### Strain along [010] under uniaxial stress as a means of setting the volume per atom of GaInO3 (Cm)

Using UPET and PET-OMAD-S, a series of runs was performed on GaInO3 (Cm) to locate the strain along [010] under uniaxial stress at which its volume per atom equals 12.07 Å³ within 0.02 Å³. Runs can be carried out at -3, -1.5, 0, +1.5 and +3 % and at no other settings.

The search begins at +3 %, where the result is 12.16 Å³. The result up to this point is too high. Given that stretching a crystal usually gives it more volume, the setting +1.5 % is taken next, and it gives 12.08 Å³. This value meets the target within the tolerance, and the search is therefore complete.